Which of 8 crystals of space group Pmn2_1 has a density of 10.66 g/cm³, within 0.10 g/cm³? Calculations with PBEsol in GPAW are run for one candidate at a time. The following table gives the known mean atomic mass of each candidate.

| candidate | mean atomic mass (u) |
|---|---|
| NbTeO | 78.8 |
| ZnNiAs2Te2 | 88.2 |
| CoPtSiGe | 88.7 |
| ZnGeN2 | 41.5 |
| ScTaSn2 | 115.8 |
| CdCu2GeS4 | 55.0 |
| NiPdGe2 | 77.6 |
| ZrMnSi2 | 50.6 |

Earlier results for crystals of space group Pmn2_1 show that a higher mean atomic mass mostly goes with a higher density. This trend guides the choice of candidates.

For the first candidate, ZnGeN2, the density is 5.96 g/cm³.

The target lies above this value. The next crystal should have a higher mean atomic mass, and CoPtSiGe, at 88.7 u, is chosen. Its result is 10.61 g/cm³.

CoPtSiGe meets the target with 10.61 g/cm³. The search needed two runs.